Calculations with PBE in GPAW were used to determine the biaxial strain in the (001) plane at which KMgF3 (cubic perovskite) attains an in-plane stress of -2.46 GPa, within 0.20 GPa. Within this study, runs can be made at -1.6, -0.8, +0.8 and +1.6 % and at no other setting.

Starting from +1.6 %, we obtain 2.04 GPa. At this stage the result was too high. It is known that more stretching needs more tensile stress, so -0.8 % was chosen next, giving -1.16 GPa. The linear estimate from the last two runs is about -1.78 %. Choosing the nearest setting, -1.6 %, gives -2.41 GPa. This lies within the tolerance, and the search for -2.46 GPa ended after three runs.